Take ZnSe (zinc blende). We change its strain along [001] under uniaxial stress until the volume per atom is 22.706 Å³, within 0.007 Å³. The calculations are r2SCAN, done in VASP 6.6.1. Nothing between the listed points is computed. The available settings are -2.4, -1.6, -0.8 and 0 %.

First try: 0 %. That gives 22.757 Å³. The value came out too high. What we know is that stretching a crystal usually gives it more volume. So -0.8 % is the sensible next step. It gives 22.708 Å³. That result falls inside the tolerance. The search ends here, with two runs in total.